Using CP2K and PBE, the minimum direct gap of 11 crystals of space group P3m1 is calculated candidate by candidate until one reaches 1.6 eV within 0.1 eV. Structural relaxation was not part of these runs: it had been done before with LDA.

We start from the mean atomic mass, which is known for all candidates:

| candidate | mean atomic mass (u) |
|---|---|
| Zn8SeS7 | 51.7 |
| YAlO3 | 32.8 |
| Al6As5P | 47.3 |
| AlGa2Sb3 | 88.6 |
| Ti3SnO8 | 32.5 |
| Si5SnC6 | 27.6 |
| Cd8SeS7 | 75.2 |
| AlGa2N3 | 34.7 |
| MgZn5S6 | 45.3 |
| LaScO3 | 46.4 |
| AlGa2As3 | 65.2 |

Here we rely on earlier results for crystals of space group P3m1, in which a higher mean atomic mass mostly goes together with a smaller minimum direct gap. Starting with LaScO3, the calculation gives a minimum direct gap of 3.9 eV. To bring the value down, Cd8SeS7 is calculated (mean atomic mass 75.2 u, higher): 0.9 eV. The last two results, joined by a straight line, point to a mean atomic mass of about 68.5 u. Nearest among those left is AlGa2As3 (65.2 u), which yields 0.9 eV. As the value falls short of the target, the next candidate should have a lower mean atomic mass. This is Zn8SeS7, at 51.7 u, which gives 1.8 eV. Taken together, the results so far and the rule that guided the search place the wanted crystal at a mean atomic mass between 51.7 u and 65.2 u. None of the untried candidates falls in that interval, so the search ends here without a match. The closest result was that of Zn8SeS7, at 1.8 eV.